Among 13 crystals of space group R3m that contain bromine, we look for a volume per atom of 33.7 Å³, to within 0.7 Å³, running rev-vdW-DF2 in VASP for one candidate after another.

Each candidate's mean atomic mass is known in advance and listed below.

```
candidate  mean atomic mass (u)
Ga2AsBr                      74
MnZnPBr                      58
ZnCdPBr                      72
PbIBr                       138
SrSnI2Br2                   103
AlCuPBr                      50
PdIBr                       104
Ga2BiBr                     107
GeSnI2Br2                   101
Mn2AsBr                      66
ZnNiPBr                      59
Mn2BiBr                     100
Mn2SbBr                      78
```

Guiding the choice is a trend from earlier results for crystals of space group R3m that contain bromine: those with a higher mean atomic mass mostly have a larger volume per atom.

First up: AlCuPBr, with a volume per atom of 20.7 Å³. Below target, so the search moves to a higher mean atomic mass: Mn2BiBr at 100 u gives 22.5 Å³. That is too low, so a crystal with a higher mean atomic mass is next: PbIBr, whose mean atomic mass is 138 u. It gives 39.1 Å³. Since the result exceeds the target, PdIBr follows, with a lower mean atomic mass of 104 u, and yields 26.2 Å³. Since the result falls short of the target, Ga2BiBr follows, with a higher mean atomic mass of 107 u, and yields 33.4 Å³. That matches the target of 33.7 Å³, so this is the crystal the search was looking for. Total: five runs.